**Finding the biaxial strain in the (0001) plane that gave InSbSe3 (R3m) a set in-plane stress**

The question was at which biaxial strain in the (0001) plane the in-plane stress of InSbSe3 (R3m) came to 1.28 GPa, within 0.10 GPa. This was answered by MACE-MPA-0+D3(BJ) calculations in MACE. Runs were possible only at -1.5, -0.75, +0.75 and +1.5 %.

Started at −1.5 %. Result: −1.47 GPa. Since the value was too low and more stretching needs more tensile stress, the setting was moved to −0.75 %. That run gave −0.71 GPa. The last two results, joined by a straight line, put the target near +1.21 %. The next run was at +1.5 %, the closest available, and gave 1.31 GPa. The search ended here, since the result was inside the tolerance. Total: three runs.

Each run described above is listed here in the order it was done.

| strain (%) | in-plane stress (GPa) |
|---|---|
| −1.5 | −1.47 |
| −0.75 | −0.71 |
| 1.5 | 1.31 |